The question is which of 14 crystals that contain platinum has a minimum direct gap of 0.824 eV, within 0.050 eV. The minimum direct gap is calculated with LDA in Quantum ESPRESSO, one candidate at a time. The crystal structures had been relaxed beforehand with PBEsol.

For all candidates, the mean atomic mass is known in advance:

| candidate | mean atomic mass (u) |
|---|---|
| Rb4PdPtC4 (P-3m1) | 69.14 |
| Pt4Se3S5 (Cm) | 98.13 |
| PtI2 (P2_1/c) | 149.63 |
| K2PtBr6 (P4/mnc) | 83.63 |
| Cs2PtCl6 (Fm-3m) | 74.84 |
| PdPtSe4 (P2_1/c) | 102.90 |
| Li8PtO6 (R-3) | 23.11 |
| K2PtCl6 (Fm-3m) | 54.00 |
| CdPtF6 (R-3) | 52.68 |
| Rb2PtCl6 (Fm-3m) | 64.30 |
| K2PtCl6 (P4/mnc) | 54.00 |
| Na2PtCl6 (Fm-3m) | 50.42 |
| K2PtI6 (P4/mnc) | 114.96 |
| Cs4PdPtC4 (P-3m1) | 88.12 |

The choice is guided by earlier results for crystals that contain platinum, in which the minimum direct gap is mostly smaller where the mean atomic mass is higher.

Starting with Rb2PtCl6, the result is 1.711 eV. Too high. Moving to a higher mean atomic mass, the next candidate is K2PtI6 (114.96 u), which gives 0.822 eV. This is the crystal in question, and no further candidates need be examined.